Goal: a volume per atom of 18.752 Å³ (within 0.050 Å³) for LaIrSi3 (I4mm), to be reached by adjusting the biaxial strain in the (001) plane. All runs used PET-OMat-S in UPET. We could run the calculations at -2, -1, 0, +1 and +2 %, and at no other settings.

A first calculation at 0 % gave 18.278 Å³. So far the result was too low. It is known that stretching a crystal usually gives it more volume. On that basis +2 % was chosen next. It gave 18.727 Å³. The result lay within the tolerance, so the search stopped there.